For Hf4BiAsP2 (P-6m2), the thickness of a film with (11-20) faces is sought at which the work function comes to 4.565 eV within 0.030 eV. The runs use PBEsol in the unnamed code. Calculations are available only at the following settings: 3.7, 5.6, 7.5 and 9.3 Å.

The first run, at 7.5 Å, gives 4.119 eV.

The result lies below the target, and one run cannot show which way to move. The run at 3.7 Å gives 4.583 eV.

This is within the tolerance, which ends the search after two runs.